At what biaxial strain in the (010) plane does CdCuAg (Imma) get a volume per atom of 16.624 Å³, within 0.020 Å³? Calculations with PBEsol in GPAW answer that. The available runs are at -2, -1, 0, +1 and +2 %, and computing at any other setting was not possible.

Starting at 0 %, the result is 16.383 Å³. So far the result is too low, and stretching a crystal usually gives it more volume. That points to +2 %, and running it gave 16.617 Å³. Close enough: the result is within tolerance, and two runs were needed in total.